PET-OMat-S calculations in UPET are used to find the pressure that gives RuMoTe2Se2 (P2/m) a lattice parameter b of 3.58 Å. A result within 0.01 Å counts as a match. Runs are available only at 0, 1, 2 and 4 GPa.

The search starts at 2 GPa. The result there is 3.54 Å.

The last result was too low. The choice of the next setting follows from the fact that pressure usually shortens the lattice parameters. That setting is 1 GPa. It yields 3.56 Å.

The next setting comes from a straight line through the last two runs, which gives about 0.0 GPa. The nearest available choice is 0 GPa. The run there gives 3.58 Å.

The result meets the target within the tolerance. No further runs are needed.